### Worked example: which biaxial strain in its plane yields the wanted film height for ReMo2Se3S3 (single layer)

Problem: at which biaxial strain in its plane does the film height of ReMo2Se3S3 (single layer) reach 3.649 Å, within 0.005 Å? We answer this with calculations using MACE-MPA-0 in MACE. The calculations are limited to the settings -2, -1, 0, +1 and +2 %.

A first calculation at +1 % yields 3.572 Å. That is too low. A single point does not show the trend. A run at 0 % gives 3.599 Å.

The linear estimate is -1.9 %. Of the available settings, -2 % is nearest. It yields 3.650 Å. This lies within the tolerance, so we are done.